Calculations with PET-OMAD-S in UPET 0.3.1 are used to find, among 11 crystals that contain zinc, a crystal with a Grüneisen parameter of 0.430, within 0.040. The candidates are treated one at a time. Earlier calculations provide the shear modulus for every candidate. These values are collected below.

<table>
<tr><th>candidate</th><th>shear modulus (GPa)</th></tr>
<tr><td>ZrZn (CsCl type)</td><td>34</td></tr>
<tr><td>Zn2TeS (P3m1)</td><td>26</td></tr>
<tr><td>ZnCd3Se4 (Cm)</td><td>17</td></tr>
<tr><td>LiZnAs (half-Heusler)</td><td>41</td></tr>
<tr><td>ZnBeTe2 (P-4m2)</td><td>31</td></tr>
<tr><td>ZnGeN2 (R-3m)</td><td>103</td></tr>
<tr><td>ZnCu2GeSe4 (I-42m)</td><td>26</td></tr>
<tr><td>MgZnSe2 (P3m1)</td><td>18</td></tr>
<tr><td>MgZn3S4 (P-43m)</td><td>28</td></tr>
<tr><td>Zn2TeS (R3m)</td><td>25</td></tr>
<tr><td>CaZn2P2 (P-3m1)</td><td>44</td></tr>
</table>

Among crystals that contain zinc, a higher shear modulus has generally been found to accompany a larger Grüneisen parameter in earlier results. The selection of candidates is guided accordingly.

For ZnBeTe2, the first crystal considered, the Grüneisen parameter comes out as 0.967. This value is too high, so a crystal with a lower shear modulus is considered next: ZnCd3Se4, whose shear modulus is 17 GPa. It gives 0.448. This crystal is therefore the one that was sought, and the search ends after two runs.